Setting the lattice parameter c of HC2 (P2_1/c) by pressure

At which pressure does the lattice parameter c of HC2 (P2_1/c) reach 14.82 Å, within 0.05 Å? Calculations with r2SCAN+D3(BJ)-ATM in the unnamed plane-wave code answer this question. For this search, the permitted settings are 0, 1, 2 and 3 GPa and no others.

The search begins at 0 GPa, which gives 15.88 Å. It is known that pressure usually shortens the lattice parameters. As the current value is too high, the next setting is 1 GPa, and it gives 15.44 Å. From a linear estimate through the last two runs, the target lies at about 2.4 GPa. The closest setting, 2 GPa, gives 15.11 Å. The last two runs, joined by a straight line, point to about 2.9 GPa. Taking the nearest setting, 3 GPa, gives 14.85 Å. With this, the search is complete after four runs.